### Finding the biaxial strain in the plane normal to [111] that gives CuI (zinc blende) a set shortest interatomic distance

We look for the biaxial strain in the plane normal to [111] that brings the shortest interatomic distance of CuI (zinc blende) to 2.575 Å, to within 0.001 Å, with PBEsol calculations run in the unnamed code. No setting other than -2.5, -0.42, 0 and +0.42 % can be run.

At 0 %, the first result is 2.572 Å.

The value so far is too low. Since stretching a crystal usually moves its atoms apart, the next setting is +0.42 %, which gives 2.575 Å. The result is close enough to 2.575 Å, and the search ends here.